The question was at which pressure the maximum zone-centre phonon frequency without LO shift of ZrTiN2 (P4/mmm) would reach 563.85 cm⁻¹, within 2.00 cm⁻¹. Calculations with PBE in SIESTA were used to answer it. Calculations could be performed at 0, 2, 4 and 8 GPa, and at these settings alone.

A first run was made at 8 GPa. It gave 584.73 cm⁻¹. The first run used the extreme setting at one end of the available range, and its value was already too high. Only settings on one side of it could therefore bring the value down, and the next run used 2 GPa, which gave 563.56 cm⁻¹. With this value inside the tolerance, the search was complete after two runs. Exactly 563.85 cm⁻¹ would have required a setting of about 2.08 GPa, as interpolated between the runs.